Finding a crystal with a chosen elastic constant C12 among crystals that contain aluminium

The task is to find a crystal with an elastic constant C12 of 64.8 GPa among 8 crystals that contain aluminium. A result within 3.0 GPa counts. We run PBEsol in CP2K, one candidate at a time.

The table below lists the formation energy for each candidate. These values come from earlier calculations.

```
candidate,formation energy (eV/atom)
ScAlAs2 (P4/mmm),-0.75
SrAlSnH (P3m1),-0.45
AlWN2 (P3m1),-0.77
SrAlSn (P-6m2),-0.39
InAlN2 (P4/mmm),-0.35
Al3SbAs2 (P3m1),-0.29
Al2Ru (I4/mmm),-0.65
AlBAsN (R3m),-0.60
```

Here a rule from crystals that contain aluminium helps. As the formation energy goes up, the elastic constant C12 mostly goes down in these crystals. We choose accordingly.

1. First up: SrAlSnH. We get an elastic constant C12 of 29.9 GPa.
2. With the result below the target, the search moved to AlBAsN, whose formation energy is lower at -0.60 eV/atom, and obtained 66.5 GPa.

This crystal meets the target, 64.8 GPa, and we stop after two runs.